### Finding the thickness of a film with (11-20) faces that gives ZnCdO2 (P3m1) a chosen minimum direct gap

Using the unnamed code with r2SCAN, we search for the thickness of a film with (11-20) faces giving ZnCdO2 (P3m1) a minimum direct gap of 1.22 eV, within 0.02 eV. Runs can only be done at 6.7, 10.1, 13.5 and 16.8 Å.

A first run at 13.5 Å returns 0.86 eV. The value is below the target. With only one point, the direction is unclear, so we try 6.7 Å and get 1.21 eV. That is close enough to the target of 1.22 eV, and the search stops here.